The aim is to find, among 13 crystals that contain tin, one with a minimum direct gap of 1.13 eV, within 0.03 eV. Candidates are calculated one after another with optB88-vdW in CP2K 2026.2. The structures come from an earlier relaxation with PBE+D3(BJ).

For each candidate, the mean atomic mass is already available:

| candidate | mean atomic mass (u) |
|---|---|
| HfSn2Se2S4 (Cm) | 78.01 |
| HfSnS4 (P3m1) | 70.91 |
| PtSnS4 (P3m1) | 73.67 |
| SnCl4 (P2/c) | 52.10 |
| PtSn2Se2S4 (C2/m) | 79.85 |
| Sn2Se3S (P3m1) | 84.40 |
| ZrSnS4 (P3m1) | 56.36 |
| Sn3SeS5 (P3m1) | 66.16 |
| Sn4Se3S5 (Cm) | 72.67 |
| PtSnSe2S2 (P3m1) | 89.31 |
| Sn5Se3S7 (Cm) | 70.33 |
| ZrHfSnSe6 (P3m1) | 95.81 |
| ZrHfSn2S8 (Pm) | 63.63 |

In crystals that contain tin, as earlier results show, the minimum direct gap mostly falls as the mean atomic mass rises: a higher mean atomic mass goes with a smaller minimum direct gap. This guides the search.

For a start, SnCl4 is taken. Its minimum direct gap is 2.20 eV. Too high. The search moves to a higher mean atomic mass and takes Sn2Se3S (84.40 u). Its result is 0.92 eV. The last two results, on a straight line, point to a mean atomic mass of about 79.10 u. Among those left, PtSn2Se2S4 is closest with 79.85 u. Its result is 0.83 eV. The result for PtSn2Se2S4 moved away from the target, against the rule of thumb. So the mean atomic mass is not all that counts. The search goes on. Since the value is too low, Sn5Se3S7 is chosen next for its lower mean atomic mass, 70.33 u. It gives 0.99 eV. By a linear estimate from the last two results, the target lies near a mean atomic mass of 62.00 u. The closest candidate left is ZrHfSn2S8 (63.63 u). It gives 1.13 eV. That matches the target of 1.13 eV, so this is the crystal sought. The search stops here.